## The minimum direct gap of crystals of space group R-3m: a search for a target value

We have 14 crystals of space group R-3m. We want one with a minimum direct gap of 2.92 eV, give or take 0.10 eV. Each candidate is calculated in turn, using WC in GPAW. All structures had already been relaxed with PBEsol. The calculations here used those structures. The mean atomic mass needs no new calculation. Here are the known values for all candidates.

```
candidate   mean atomic mass (u)
LaCuO2                     58.61
BaCdC2O6                   36.98
BaMgC2O6                   28.17
NaN3                       16.25
SnPbTe2                   145.28
LiGaO2                     27.17
BaCaC2O6                   29.74
Ca2PI                      59.51
RbYO2                      51.59
Ba2AsCl                    96.26
KBiS2                      78.05
NaBiS2                     74.02
Zn2Al3InO8                 32.47
AlCuO2                     30.63
```

For crystals of space group R-3m, past results show a trend. When the mean atomic mass is higher, the minimum direct gap is mostly smaller. We let this guide the search.

We start with NaBiS2. The result is 1.50 eV.

Since the value is too low, a crystal with a lower mean atomic mass is chosen next. This is BaCdC2O6, with 36.98 u, and it gives 2.80 eV.

Fit a straight line to the last two points. The target falls at a mean atomic mass of roughly 33.56 u. We pick Zn2Al3InO8 (32.47 u), the nearest one left. We get 2.92 eV.

We have found the crystal we were looking for. The search is over.